We search 11 crystals of space group P-3m1 that contain oxygen for an elastic constant C33 of 231.9 GPa, within 7.0 GPa, using MACE-MPA-0 calculations in MACE, one candidate after another. Before starting, look at the volume per atom of the candidates, which earlier calculations provide:

```
candidate   volume per atom (Å³)
SnSiO4                    22.270
Gd2O3                     14.433
AlGa3Au4O8                12.334
LaIn2BiO6                 15.879
Ce2TiO6                   12.207
Sc2GaInO6                 12.592
ScGaCu2O4                 12.419
CdCu2SnO4                 14.975
Th2ZrO6                   13.679
Lu2O3                     12.697
Zr2GeO6                   10.736
```

For crystals of space group P-3m1 that contain oxygen, the volume per atom and the elastic constant C33 mostly move in opposite directions in earlier results, with a larger volume per atom going with a lower elastic constant C33. The choice below follows this.

As a first candidate, LaIn2BiO6 gives 164.8 GPa. With the value below the target, Lu2O3 is chosen for its smaller volume per atom of 12.697 Å³. It yields 210.5 GPa. From a linear estimate based on the last two results, the target lies near a volume per atom of 11.207 Å³. We take Zr2GeO6 (10.736 Å³) and get 269.4 GPa. The last two results, joined by a straight line, point to a volume per atom of about 11.985 Å³. Of those left, Ce2TiO6 with 12.207 Å³ is nearest. It yields 240.3 GPa. A straight line through the last two results puts the target at a volume per atom of about 12.632 Å³. Among the candidates left, Sc2GaInO6 comes nearest (12.592 Å³), and it gives 231.9 GPa. That is within the tolerance, so this crystal is the answer, found after five runs.